Take 13 crystals of space group Pm that contain sulfur. We look for a density of 4.875 g/cm³, with a tolerance of 0.090 g/cm³. We calculate one crystal after another with PET-OMat-S in UPET 0.3.1. Before any run, we have the mean atomic mass of each candidate. It is listed below.

| candidate | mean atomic mass (u) |
|---|---|
| GaIn2Te2S2 | 88 |
| Nb2Mo2Se5S | 80 |
| Zn7CdTe4Se2S2 | 81 |
| Mg2ZnCdS4 | 44 |
| Cd3Ni3S4 | 64 |
| Mg2Hg2TeSe2S | 96 |
| ZnCd3Se2S2 | 78 |
| Sn4Pb2Se3S3 | 102 |
| ZnCd3Se3S | 84 |
| AlGaInTe2S2 | 76 |
| Hg4SeS3 | 122 |
| CdHg5S6 | 109 |
| GaInTeS | 86 |

Earlier results give us a hint for crystals of space group Pm that contain sulfur. Those with a higher mean atomic mass mostly have a higher density as well. We let this guide the choice.

We calculate AlGaInTe2S2 first and get 4.461 g/cm³. Below target. We go to ZnCd3Se3S, with its higher mean atomic mass of 84 u, and get 5.105 g/cm³. Fit a line through the two latest results. It suggests a mean atomic mass of roughly 81 u. Among the rest, Zn7CdTe4Se2S2 is closest with 81 u. That gives 5.115 g/cm³. That is a step back. Zn7CdTe4Se2S2 moved away from the target, against the trend. So the mean atomic mass alone does not decide it. Being above the target, the result points to a crystal with a lower mean atomic mass. For ZnCd3Se2S2, with 78 u, the calculation gives 4.930 g/cm³. This is close enough. ZnCd3Se2S2 comes out at 4.930 g/cm³. In total we needed four runs.